The aim here is to find the pressure at which AuPdSn8 (C222) attains a density of 8.581 g/cm³, to within 0.050 g/cm³. The answer comes from calculations with PBE, run in GPAW 26.7.0. Calculations are available only at the following settings: 0, 2, 4 and 8 GPa.

The first run, at 4 GPa, gives 8.691 g/cm³.

It is well established that pressure raises the density. As the current result was too high, the setting 2 GPa was the sensible next choice, and it returned 8.447 g/cm³.

No setting met the target. The results at 2 GPa and 4 GPa, which are neighbouring settings, bracket 8.581 g/cm³, yet neither lies within the tolerance. The closer of the two is 4 GPa, at 8.691 g/cm³, and a straight-line interpolation between them reaches the target near 3.1 GPa.